# Finding the biaxial strain in the (0001) plane that gives VS2 (CdI2 type) a target Fermi velocity

At which biaxial strain in the (0001) plane does the Fermi velocity of VS2 (CdI2 type) reach 2.5 ×10⁵ m/s, within 0.1 ×10⁵ m/s? We answer this with a series of PBE+D3(BJ) calculations in GPAW. Only the settings 0, +1.2, +2.4 and +3.6 % were available for the calculations, and any answer must be drawn from them.

A first calculation at 0 % gives 3.5 ×10⁵ m/s. With the first run at a limit of the range and its value too high, the search could move in one direction only. It turned next to +2.4 %, and the result was 2.8 ×10⁵ m/s. Drawing a straight line through the last two results places the target near +3.4 %. The run at +3.6 %, the nearest possible setting, gives 2.5 ×10⁵ m/s. This meets the target of 2.5 ×10⁵ m/s within the tolerance, and the search stops.